The target is a formation energy of -2.1016 eV/atom, within 0.0800 eV/atom. There are 12 crystals that contain tin to choose from. Each is calculated in turn with SevenNet-l3i5+D3(BJ) in SevenNet 0.13.0.

We start from known values of the volume per atom. Earlier calculations give them for all candidates, as listed below.

| candidate | volume per atom (Å³) |
|---|---|
| ZnSnO3 (C2/m) | 12.5 |
| Si2GeSnO8 (P2/m) | 9.3 |
| Na2La2Sn3O10 (I4/mmm) | 14.2 |
| HfSn2Se5S (Cm) | 25.0 |
| Sn3Se2S4 (C2/m) | 23.9 |
| NaScSn2O6 (P4/mmm) | 12.8 |
| Ba2TiSnO6 (P4mm) | 13.8 |
| NaLaSn2O6 (P4/mmm) | 13.4 |
| ZnSn5O6 (Pm) | 17.5 |
| Si2GeSnO8 (P1) | 16.4 |
| BaTi2SnO6 (Imm2) | 13.0 |
| MgSnO2 (P4mm) | 16.6 |

Among crystals that contain tin, a larger volume per atom mostly goes with a higher formation energy. This follows from earlier results and guides the search. We start with ZnSnO3, which gives -1.5958 eV/atom. Too high. A crystal with a smaller volume per atom is next. Si2GeSnO8 (P2/m) has 9.3 Å³ and gives -2.1498 eV/atom. The result is close enough to the target of -2.1016 eV/atom. This crystal is the answer, found after two runs.